At which thickness of a film with (110) faces does TiN (rock salt) have a density of states near the Fermi level of 0.398 states/eV per atom, to within 0.007 states/eV per atom? Calculations with PBE in CP2K are used to answer this. We can run the calculations at 4.5, 6, 7.5 and 9 Å, and at no other settings.

The search begins at 4.5 Å, which gives 0.542 states/eV per atom. Starting from an end setting gave a result that is too high. The search therefore proceeds in the one direction left open, to 7.5 Å, where the result is 0.517 states/eV per atom. Going further in the same direction, the run at 9 Å gives 0.402 states/eV per atom. The search is complete after three runs, since the value meets the tolerance.